The task is to find the strain along [110] under uniaxial stress at which Ba2HfTiO6 (P4/mmm) has a mean nearest-neighbour distance of 2.1684 Å, to within 0.0006 Å, using calculations with PBEsol in VASP. The calculations in this exercise can only be run at the following settings: -3, -2, -1 and 0 %.

The first calculation, at -2 %, yields 2.1661 Å. Since the value is too low and stretching a crystal usually moves its atoms apart, there is no need to test settings on the other side. The next run, at 0 %, produces 2.1714 Å. Fitting a straight line through the last two runs, we expect the target at about -1.1 %, so the next run is at -1 %, the nearest possible setting. It gives 2.1686 Å. This meets the target of 2.1684 Å within the tolerance, and the search is complete.

The following table gathers the runs just described, keeping the order in which they were done.

| strain (%) | mean nearest-neighbour distance (Å) |
|---|---|
| -2 | 2.1661 |
| 0 | 2.1714 |
| -1 | 2.1686 |